The task is to find a biaxial strain in the (10-10) plane for AlAs (wurtzite). At that biaxial strain in the (10-10) plane, the volume per atom should be 20.98 Å³, within 0.04 Å³. Calculations with GFN1-xTB in tblite answer this. The settings at which a calculation may be performed are restricted to -3, -2, -1 and 0 %.

Start at 0 %. The result is 21.69 Å³. So far the result was too high. It is known that stretching a crystal usually gives it more volume. That pointed to -1 % as the next setting. The run gave 21.45 Å³. A linear estimate puts the target near -3.0 %. The nearest setting available is -3 %. There the result is 20.96 Å³. The target is 20.98 Å³, and this is within the tolerance. We stop here.